Which share of Al replaced by B gives AlGaAsN (P3m1) a volume per atom of 14.1 Å³? The tolerance is 0.2 Å³. Runs with PET-OMat-S in UPET settle this. Runs are available only at the following settings: 0, 25, 50, 75 and 100 %.

At 100 % the result is 13.2 Å³. The opening run used the extreme setting at one end. Its value lay below the target. The remaining candidates all lie on one side of it. Of these, 75 % comes next. It yields 14.1 Å³. This is close enough to the target. No further runs are needed.